### Biaxial strain in the (0001) plane required for a chosen mean nearest-neighbour distance in Si3Sn (P3m1)

Target: a mean nearest-neighbour distance of 2.443 Å for Si3Sn (P3m1), to within 0.002 Å, by varying the biaxial strain in the (0001) plane. Calculations were done with PW91 in SIESTA. Calculations can only be run at the following settings: -1.6, -0.8, 0, +0.8 and +1.6 %.

At +1.6 % the result is 2.469 Å. So far the result is too high, and stretching a crystal usually moves its atoms apart. That points to +0.8 %, which gives 2.461 Å. From the last two runs, a linear estimate gives roughly -1.00 %. The run at -0.8 %, the closest available, yields 2.444 Å. That meets the tolerance, and the search finishes after three runs.